This workflow searches 8 films that contain zinc for an electron affinity of 3.24 eV, accepting results within 0.04 eV. Each candidate is calculated in turn with PBE in CP2K.

Each candidate's band gap has already been calculated. The values are summarised in the table below.

| candidate | crystal structure | film | band gap (eV) |
|---|---|---|---|
| Mg3Zn2O5(010) | Immm | 8.6 Å | 2.371 |
| ZnP2(001) | P2_1/c | 3.7 Å | 0.883 |
| Mg3Zn2Cd3O8(100) | – | 8 Å, Cd at the surface | 0.700 |
| Mg2Zn3SnSe3S3(10-10) | P31m | 12.1 Å | 1.538 |
| ZnCdTe2(11-20) | R3m | 4.5 Å | 2.158 |
| Mg2ZnO3(100) | C2/m | 19.2 Å | 2.400 |
| ZnCd4Te5(100) | Imm2 | 9.2 Å | 1.557 |
| MnZnSO(11-20) | P3m1 | 5.5 Å | 0.805 |

For films that contain zinc, earlier calculations indicate that a smaller electron affinity mostly accompanies a larger band gap. The candidates are ranked accordingly.

The search starts with Mg2Zn3SnSe3S3(10-10). Its electron affinity comes out at 3.39 eV. Since the value is too high, ZnCdTe2(11-20) is tried next because of its larger band gap of 2.158 eV. Its result is 3.24 eV. The value is close enough to 3.24 eV, so this is the crystal required.